## Worked example: searching crystals that contain indium for a given maximum zone-centre phonon frequency without LO shift

Problem: which of 9 crystals that contain indium has a maximum zone-centre phonon frequency without LO shift of 150 cm⁻¹, within 20 cm⁻¹? The maximum zone-centre phonon frequency without LO shift is calculated for one candidate at a time with PET-MAD-S 1.6 in UPET. For each candidate, the mean nearest-neighbour distance from earlier calculations is listed here.

| candidate | mean nearest-neighbour distance (Å) |
|---|---|
| GaIn4As3N2 (R3m) | 2.2915 |
| LiInSe2 (P3m1) | 2.5266 |
| InBAsN (R3m) | 1.8332 |
| Sc3In5N8 (Cmm2) | 2.1341 |
| GaIn2Se3 (Immm) | 2.8641 |
| AlGaIn4N6 (P3m1) | 2.0310 |
| MgIn2S4 (spinel) | 2.5145 |
| In4AsP3 (Cm) | 2.5669 |
| InCuPd2 (P-6m2) | 2.5937 |

To guide the choice, we use a trend from earlier results for crystals that contain indium: those with a larger mean nearest-neighbour distance mostly have a lower maximum zone-centre phonon frequency without LO shift.

1. To start, we take MgIn2S4, which gives 358 cm⁻¹.
2. To bring the value down, GaIn2Se3 is calculated (mean nearest-neighbour distance 2.8641 Å, larger): 143 cm⁻¹.

Here we have found the crystal in question, and no further run is needed.